Which biaxial strain in the (001) plane gives LiBiI4 (Imma) the wanted density

For LiBiI4 (Imma), the biaxial strain in the (001) plane is changed until the density comes to 4.882 g/cm³, within 0.005 g/cm³. Method: PBE. Program: VASP. Runs are available only at -1, -0.5, 0, +0.5 and +1 %.

Starting at 0 % gives 4.903 g/cm³. So far the value is too high. The search moves to +0.5 % because stretching a crystal usually lowers its density. Result: 4.879 g/cm³. This is within the tolerance. The search ends. An interpolation between the runs puts exactly 4.882 g/cm³ at about +0.437 %.